To find the share of In replaced by Ga that brings the band gap of AlIn3O6 (R3) to 2.2 eV (tolerance 0.1 eV), we ran a series of PBEsol+D3(BJ) calculations in SIESTA. Prior to these calculations, all structures were relaxed with PBE. Only the settings 0, 33.3, 66.7 and 100 % are accessible in the present set of runs.

Our initial setting of 100 % gives 2.9 eV. 33.3 % was tried next, because the first run, made at the end of the range of settings, gave a value that was too high and left candidates on one side only. It gave 1.8 eV. The linear estimate from the last two runs is about 58 %. Choosing the nearest setting, 66.7 %, gives 2.2 eV. No further settings were tried, as this value falls within the tolerance. The search thus required three runs.